The task is to find the pressure at which MgCdNF (P3m1) has a lattice parameter a of 3.47 Å, to within 0.01 Å. Each run uses PBEsol in VASP. Runs can only be done at 0, 1.5, 3 and 6 GPa. Nothing in between is available.

The search begins at 6 GPa, with a result of 3.44 Å.

The value so far is too low. Since pressure usually shortens the lattice parameters, the next run moves to 1.5 GPa, which gives 3.49 Å.

Joining the last two results by a straight line gives about 3.3 GPa for the target. At 3 GPa, the nearest setting, the result is 3.47 Å.

That is close enough to the target of 3.47 Å, so the search stops here after three runs.